Minimum direct gap of InP (zinc blende) as a function of shear strain between [001] and [110], and where it meets the target

At what shear strain between [001] and [110] does the minimum direct gap of InP (zinc blende) come to 0.310 eV, within 0.010 eV? The runs below, done with PBEsol in VASP, answer this. Keep in mind that we can run it at 0, +2.25, +4.5 and +6.75 %, and at no other setting.

The first run, at +2.25 %, gave 0.487 eV. That is too high, and from one run alone it isn't clear which way to go, so the second run was at 0 %. It gave 0.566 eV. Going by a straight line through the last two points, the target should be reached near +7.3 %. The nearest available setting, +6.75 %, gave 0.306 eV. This result is close enough to 0.310 eV, so no further runs are needed. The search took three runs in total.

I have collected all of these runs in the table below, kept in the order in which they were made.

\begin{tabular}{lr}
\hline
strain (\%) & minimum direct gap (eV) \\
\hline
2.25 & 0.487 \\
0 & 0.566 \\
6.75 & 0.306 \\
\hline
\end{tabular}